We look for a crystal among 11 crystals that contain lead whose formation energy is -0.76 eV/atom, to within 0.08 eV/atom. Each candidate is calculated separately with PBE, using SIESTA 5.4.2. We begin from values obtained in earlier calculations. The volume per atom of each candidate is shown below.

\begin{tabular}{lr}
\hline
candidate & volume per atom (Å³) \\
\hline
Si5Ge4PbC2 (Cm) & 19.443 \\
PbSe2O5 (P2\_1/c) & 16.367 \\
Hf2Pb2P3Cl3 (P-6m2) & 23.476 \\
SnPb3S4 (Pm-3m) & 27.084 \\
Zr2Pb3O7 (I4/mmm) & 15.575 \\
Mo2Pb3O7 (I4/mmm) & 14.240 \\
Zn2GePbO6 (R3) & 11.613 \\
CdRh2Ge2Pb (Cm) & 18.857 \\
LaScPbO4 (I4mm) & 15.211 \\
La2AgAu4Pb (R-3m) & 23.462 \\
Ca3La3CdPb (R-3m) & 33.206 \\
\hline
\end{tabular}

Previous results for crystals that contain lead suggest a rule we can use here: a larger volume per atom mostly comes with a higher formation energy. We pick candidates accordingly.

The first candidate is Mo2Pb3O7. Its formation energy comes out as -1.50 eV/atom. We are below the target and go to a larger volume per atom: the calculation for Si5Ge4PbC2, with a volume per atom of 19.443 Å³, yields 0.34 eV/atom. From a linear estimate through the two most recent results, the target should lie at a volume per atom of about 16.333 Å³. The next candidate is PbSe2O5, with 16.367 Å³, and it gives -0.72 eV/atom. That meets the target of -0.76 eV/atom, so the search stops with this crystal.